The question addressed here was at which biaxial strain in the (0001) plane the maximum atomic spin moment of FeNi3 (R-3m) would equal 2.58 μB to within 0.01 μB. It was answered with PBEsol calculations in Quantum ESPRESSO. The grid of settings comprised -1.5, 0, +1.5 and +3 % only.

A first calculation was made at -1.5 % and gave 2.34 μB.

A value that was too low came from the first run, which used an extreme setting. The remaining settings all lay on one side, so 0 % was taken next, with a result of 2.44 μB.

A straight line through the last two runs reached the target at about +2.1 %. The nearest available setting was +1.5 %, which gave 2.54 μB.

The value had moved towards the target without reaching it, so the search continued in the same direction at +3 %, giving 2.60 μB.

The settings +1.5 % and +3 % are neighbours, and the target of 2.58 μB lay between their results. Neither result fell within the tolerance, so the search ended without a match. The closest was +3 % at 2.60 μB. A linear estimate between the two put the target near +2.5 %.